Mean nearest-neighbour distance of Zn5TeSeS3 (R3m) as a function of biaxial strain in the (0001) plane

The question is which biaxial strain in the (0001) plane brings the mean nearest-neighbour distance of Zn5TeSeS3 (R3m) to 2.3752 Å, within 0.0010 Å. It is answered by PBE calculations carried out with VASP 6.6.1. Runs are available at -3.6, -2.4, -1.2 and 0 % and at no intermediate or further settings.

A first run at 0 % results in 2.4008 Å. Because stretching a crystal usually moves its atoms apart, a value that is too high indicates which side to search. The next setting was -1.2 %, and the result was 2.3926 Å.

A linear estimate from the last two results gives about -3.7 %. The closest setting that can be used is -3.6 %, and it gives 2.3750 Å. Since this is close enough to 2.3752 Å, the search is complete.

All runs described above are summarised in the following table in chronological order.

```
strain (%)  mean nearest-neighbour distance (Å)
0                                        2.4008
-1.2                                     2.3926
-3.6                                     2.3750
```